### Which of the crystals of space group C222_1 has the wanted band gap

I searched 11 crystals of space group C222_1 for a band gap of 5.321 eV, allowing 0.400 eV either way, calculating one candidate at a time with GLLB-SC in GPAW 26.7.0. The geometries were relaxed with PBEsol in a separate step before I ran these calculations. Here are the candidates with their mean atomic mass, which I had before the search.

```
candidate	mean atomic mass (u)
Y3TaO7	50.88
MgZnHgTe3	112.18
SiO2	20.03
Si3GeC2	30.15
GeO2	34.88
GaPO4	27.45
GeSnF4	44.56
Si2Ge3Sn	65.46
SiGeO4	27.45
Li2BeSiO4	14.37
Si4GeSn	50.61
```

I chose candidates using a trend from earlier results for crystals of space group C222_1. Within this group, a higher mean atomic mass is mostly accompanied by a smaller band gap.

1. First I calculated GaPO4 and got 8.000 eV.
2. Since the result was too high, the next candidate needed a higher mean atomic mass. I chose Si4GeSn, with 50.61 u, and got 0.767 eV.
3. The last two results place the target at a mean atomic mass of about 36.03 u on a straight line. Nearest among the remaining crystals is GeO2 (34.88 u), which gave 6.420 eV.
4. From a linear estimate through the last two results, the target lies near a mean atomic mass of 37.94 u. The closest remaining candidate is GeSnF4, at 44.56 u. It gave 5.548 eV.

The value is close enough to 5.321 eV, so this crystal is the one I wanted, found after four runs.